At what pressure does the lattice parameter a of Si3Sn3P8 (P-6) reach 10.2106 Å, within 0.0060 Å? We answer this with calculations using PET-OMat-S in UPET. Only the following settings are available for runs: 0, 0.5, 1, 1.5 and 2 GPa.

We begin at 1 GPa and obtain 10.2557 Å.

Here pressure usually shortens the lattice parameters. With the value so far too high, that places the next run at 2 GPa, and the result there is 10.1934 Å.

If the value changes linearly, the target lies at about 1.72 GPa. So we take 1.5 GPa, the nearest setting, and find 10.2240 Å.

No setting meets the target of 10.2106 Å. Its value lies between the results for the neighbouring settings 1.5 GPa and 2 GPa, but both miss the tolerance. The nearer one is 1.5 GPa, which gives 10.2240 Å. Interpolating linearly between them, the target would be reached at about 1.72 GPa.